A target degree of spin polarisation near the Fermi level among crystals that contain manganese

The search asks which of 11 crystals that contain manganese has a degree of spin polarisation near the Fermi level of 35 %, within 1 %. The degree of spin polarisation near the Fermi level is calculated with PW91 in SIESTA, one candidate at a time. The crystal structures used here had already been relaxed with PBE before these calculations were run.

For every candidate, the mean atomic mass is known in advance and is listed in the following table.

| candidate | mean atomic mass (u) |
|---|---|
| TaMn (Cmmm) | 117.94 |
| TiMnCo2 (Heusler) | 55.17 |
| MnFeNiPd (Pmmm) | 68.97 |
| MnFeNi2 (Pmmm) | 57.04 |
| MnFe6Pt (Cmmm) | 73.14 |
| MnFeSb2O6 (R3) | 45.03 |
| MnInNiSn (F-43m) | 86.79 |
| Mn2CoPd (P4/mmm) | 68.81 |
| ZrMnInAu (P4mm) | 114.49 |
| MnFeBi2O6 (P4/mmm) | 62.47 |
| MnAlAu2 (Heusler) | 118.97 |

Since earlier results for crystals that contain manganese show that those with a higher mean atomic mass mostly have a lower degree of spin polarisation near the Fermi level, the mean atomic mass served as a guide in choosing the next candidate. The search starts with MnFeSb2O6, whose degree of spin polarisation near the Fermi level comes out at 100 %. Since the value lies above the target, the search moves to a higher mean atomic mass and takes TaMn (117.94 u), which yields 33 %. According to a linear estimate based on the last two results, a mean atomic mass of about 115.76 u should meet the target. Of the remaining candidates, ZrMnInAu lies closest at 114.49 u, and the calculation returns 47 %. For this search, the expected mean atomic mass lay between 114.49 u and 117.94 u, as indicated by the results so far and by the rule used to choose candidates. Since no untried candidate has a mean atomic mass in that window, the search was ended there. The closest value came from TaMn, at 33 %.